We looked for a crystal with a Debye temperature of 284 K, give or take 7 K, among 10 crystals that contain hafnium. Candidates were calculated one by one with MACE-MPA-0 in MACE 0.3.16. For each candidate, the mean atomic mass is already available:

```
candidate,mean atomic mass (u)
HfTaNbN3 (I4mm),82.4
HfNiGe (P4/nmm),103.3
ZrHfTiGeO8 (I-4),43.2
ZrHf2TiO2 (C2/m),88.0
Hf3Ta2Al3 (P6_3/mcm),122.3
HfWSiGe (Pmmm),115.8
HfSi3Ge2C2 (Cm),54.0
Ba3HfTi2O9 (Cmm2),55.3
HfSi2GeO8 (Pmm2),36.3
HfSi2 (Fddd),78.2
```

The choice is guided by earlier results for crystals that contain hafnium, where the Debye temperature is mostly lower when the mean atomic mass is higher. First up is HfSi3Ge2C2. Its Debye temperature comes out at 361 K. That is too high, so next comes a crystal with a higher mean atomic mass: HfTaNbN3, at 82.4 u. It gives 455 K. The rule of thumb fails for HfTaNbN3, whose result is further from the target. So the mean atomic mass alone isn't enough, and the search continues. Since that is too high, we pick Hf3Ta2Al3, whose mean atomic mass is higher at 122.3 u. Its result is 288 K. This is the crystal the search was after, found after three runs.